**Finding the biaxial strain in the (001) plane that sets the density of AlCoCu2 (Immm)**

For AlCoCu2 (Immm), we search for the biaxial strain in the (001) plane that gives a density of 7.350 g/cm³ within 0.010 g/cm³. The runs use PET-OMat-S in UPET 0.3.1. Calculations are available only at -0.75, 0, +0.75 and +1.5 %.

Run one uses 0 % and gives 7.418 g/cm³.

The current result is too high. It is known that stretching a crystal usually lowers its density. The search therefore moves to +0.75 %, which gives 7.344 g/cm³.

The target is reached within the tolerance. In total, two runs were made.